### A search among crystals that contain tellurium for a given minimum direct gap

This section reports on a search among 10 crystals that contain tellurium for one with a minimum direct gap of 2.69 eV, with a tolerance of 0.09 eV. Each candidate is calculated in turn with r2SCAN+D3(BJ) in the unnamed code. Earlier calculations give the following values of the mean nearest-neighbour distance for the candidates.

| candidate | structure | mean nearest-neighbour distance (Å) |
|---|---|---|
| CdMoTeO6 | P-42_1m | 1.8608 |
| Sb6Te4Se4S | Cm | 2.8593 |
| AgHgAsTe3 | Cc | 2.6746 |
| Zn4Te2SeS | P3m1 | 2.4600 |
| Sb2TeSe2 | R-3m | 2.8731 |
| GaTeCl | Pnnm | 2.3339 |
| GeBiTe3 | P-31m | 2.6689 |
| TeH3C4 | P2_1/c | 1.2416 |
| InTe | P6_3/mmc | 2.8129 |
| Ga3InTe4 | P3m1 | 2.6141 |

Earlier results for crystals that contain tellurium show that those with a larger mean nearest-neighbour distance mostly have a smaller minimum direct gap, and this guides the choice of candidates.

The first candidate is AgHgAsTe3, whose minimum direct gap comes out as 1.06 eV. Since the value falls short of the target, the next candidate was chosen with a smaller mean nearest-neighbour distance. This is CdMoTeO6, at 1.8608 Å, and the result was 3.57 eV. From a linear estimate through the last two points, a mean nearest-neighbour distance of about 2.1461 Å is expected to meet the target. GaTeCl, with 2.3339 Å, lies closest, and it gave 2.72 eV. This crystal meets the requirement, and the search is accordingly closed.